The search is for a crystal among 12 crystals that contain sulfur whose band gap is 3.90 eV, within 0.10 eV. Candidates are calculated one at a time with TASK in GPAW. Relaxation of the crystal structures had been done with r2SCAN before the present calculations.

Below, each candidate is listed with its mean atomic mass, which is already known.

```
candidate          mean atomic mass (u)
ReTeS (F-43m)                     115.3
CdS (zinc blende)                  72.2
Pb2SeS (R-3m)                     131.4
Mg2SeS (P-4m2)                     39.9
Cd4SeS3 (Amm2)                     78.1
MgS (P4_2/mnm)                     28.2
MgCdSeS (Pmm2)                     61.9
Cd2SeS (P3m1)                      84.0
CuSbS2 (Pnma)                      62.4
SnS2 (Fd-3m)                       60.9
Li2Ga2Se3S (C2)                    52.8
TiSiS4 (I4_1/amd)                  34.0
```

Since earlier results for crystals that contain sulfur mostly pair a higher mean atomic mass with a smaller band gap, the candidates are chosen accordingly.

For SnS2, the first candidate, the calculated band gap is 2.06 eV.

The value falls short of the target, so the search moves to a lower mean atomic mass, taking MgS (28.2 u). Its result is 6.04 eV.

A straight line through the last two results suggests a mean atomic mass near 45.8 u. Mg2SeS, at 39.9 u, is the nearest remaining candidate and yields 4.96 eV.

By a linear estimate, a mean atomic mass of about 51.4 u should meet the target. Among the remaining crystals, Li2Ga2Se3S lies nearest with 52.8 u. Its result is 3.85 eV.

The value matches 3.90 eV within the tolerance, so this is the crystal sought.